Which of 9 crystals that contain boron has an elastic constant C33 of 1097.7 GPa, give or take 20.0 GPa? To answer this, we calculate the elastic constant C33 of one candidate after another, using LDA in GPAW. The following table shows the formation energy for each candidate, as obtained in earlier calculations.

| candidate | formation energy (eV/atom) |
|---|---|
| Al2BAs2P (I-4m2) | -0.2059 |
| InB3P4 (I-42m) | -0.1097 |
| BPSe4 (I-4) | -0.0612 |
| ScB2C2 (P4/mbm) | -0.4524 |
| LuBSe3 (R-3c) | -0.7984 |
| B2PN (P3m1) | -0.4195 |
| BN (wurtzite) | -1.5543 |
| ScB2 (P6/mmm) | -0.9219 |
| YB2 (P6/mmm) | -0.6447 |

Among crystals that contain boron, earlier results show that the elastic constant C33 is mostly lower when the formation energy is higher, which gives us a sensible order in which to test the candidates.

The calculation for BPSe4, our first candidate, yields 55.9 GPa. Since we are below the target, the next candidate should have a lower formation energy. We choose ScB2, whose formation energy is -0.9219 eV/atom, and get 401.3 GPa. The result lies below the target. Following the rule of thumb, we pick a crystal whose formation energy is lower, namely BN (-1.5543 eV/atom), and obtain 1099.2 GPa. BN meets the target of 1097.7 GPa with 1099.2 GPa, after three runs.